In4Sb3As (P-43m): setting the maximum zone-centre vibration frequency by share of In replaced by Al

The question is which share of In replaced by Al brings the maximum zone-centre vibration frequency of In4Sb3As (P-43m) to 247 cm⁻¹, within 20 cm⁻¹. Calculations with PET-OMat-S in UPET answer it. The available settings are 0, 25, 50, 75 and 100 %. No others can be run.

First setting: 75 %. Result: 319 cm⁻¹. Too high. A probe at 50 % is needed to find the direction. It yields 306 cm⁻¹.

The last step helped but fell short. At 25 %, further along, the result is 289 cm⁻¹. The last step went the right way, but not far enough. The next run goes further, to 0 %. It gives 179 cm⁻¹. No available setting hits 247 cm⁻¹ within the tolerance. The target lies between the results for 0 % and 25 %. The closest is 25 %, with 289 cm⁻¹. Interpolating linearly between 0 % and 25 % gives about 15 %.